The question is which of 8 crystals of space group P-3m1 reaches an elastic constant C12 of 146.3 GPa, within 3.0 GPa. Each candidate is calculated in turn, with MACE-MPA-0 in MACE. Table: mean nearest-neighbour distance for each candidate, from earlier calculations.

| candidate | mean nearest-neighbour distance (Å) |
|---|---|
| Lu3Sb2S | 2.8986 |
| Ti2NbO6 | 2.0926 |
| NiPdBi2 | 2.7487 |
| Ti3Nb3C4 | 2.1379 |
| BaSr2Sn3O9 | 2.2230 |
| Ba2TiNbS6 | 2.6571 |
| Ba3Ta2SnO9 | 2.2033 |
| Ba2Li2Mg2O5 | 2.2804 |

Among crystals of space group P-3m1, a larger mean nearest-neighbour distance mostly goes with a lower elastic constant C12, according to earlier results. We use this to choose the next candidate.

First candidate: Ba2TiNbS6. Its elastic constant C12 comes out at 36.0 GPa. Below the target. Next candidate: Ti2NbO6, with a smaller mean nearest-neighbour distance of 2.0926 Å. Result: 147.4 GPa. It matches 146.3 GPa within the tolerance. The search ends with this crystal.